The question is which share of As replaced by Sn brings the lattice parameter a of As2S3 (C2/m) to 13.221 Å, within 0.010 Å. Each run uses r2SCAN+rVV10 in the unnamed plane-wave code. Available settings for runs: 0, 8.33, 12.5 and 25 %, and none in between.

At 25 %, the result is 13.179 Å.

The first run sat at the edge of the settings and fell short. Only one side is left to try. 12.5 % comes next and yields 13.217 Å. The result lies within tolerance, and the search is complete after two runs.